Let's find the biaxial strain in the (001) plane at which the volume per atom of GeSn (zinc blende) hits 29.11 Å³, within 0.07 Å³. We use UPET 0.3.1 with PET-OMAD-S for each run. Keep in mind that runs are possible only at -3, -1.5, 0, +1.5 and +3 %, and at no other setting.

A first run at -3 % gives 27.67 Å³. Here the physics tells us where to go: stretching a crystal usually gives it more volume. Our value is too low, so we step to 0 % and get 28.51 Å³.

Putting a straight line through the last two results puts the target at roughly +2.1 %. The closest setting is +1.5 %, and there we get 28.91 Å³. The last step helped but didn't go far enough. At +3 %, further along, we get 29.27 Å³. The settings +1.5 % and +3 % are next to each other, and the target of 29.11 Å³ falls between their results. Neither is close enough. The better of the two is +3 %, giving 29.27 Å³. If we join the two results with a straight line, it reaches the target at about +2.3 %.

To keep track, this is the full list of runs, in the order they were done.

```json
[
  {"strain (%)": -3, "volume per atom (Å³)": 27.67},
  {"strain (%)": 0, "volume per atom (Å³)": 28.51},
  {"strain (%)": 1.5, "volume per atom (Å³)": 28.91},
  {"strain (%)": 3, "volume per atom (Å³)": 29.27}
]
```